Finding a crystal with the required minimum direct gap among crystals of four elements

We seek, among 10 crystals of four elements, one with a minimum direct gap of 1.992 eV (tolerance 0.040 eV). Candidates are calculated one by one with LAK in VASP 6.6.1. The geometries used here come from relaxations with r2SCAN+D3(BJ). The mean atomic mass, already known for each candidate, is listed below.

| candidate | structure | mean atomic mass (u) |
|---|---|---|
| Al4TeSeS2 | P3m1 | 47.33 |
| Zr2HfSnS8 | Cm | 61.34 |
| MoSnSeS3 | P3m1 | 64.97 |
| WMoTe2Se2 | P-6m2 | 115.49 |
| Mo4TeSe4S3 | Cm | 76.96 |
| BiSbTe2Se | R3m | 132.98 |
| WMo2Se3S3 | Cm | 78.76 |
| InSbTe2Se | R3m | 114.15 |
| MgCd2SnO4 | Amm2 | 53.98 |
| W2Mo2SeS7 | Pm | 71.91 |

Earlier results for crystals of four elements show that those with a higher mean atomic mass mostly have a smaller minimum direct gap. This guides the choice.

Starting with InSbTe2Se, the calculated minimum direct gap is 0.574 eV.

Since the value falls short of the target, we choose a lower mean atomic mass: Al4TeSeS2 (47.33 u), which gives 2.011 eV.

The result agrees with the target of 1.992 eV within the tolerance, so this is the crystal sought.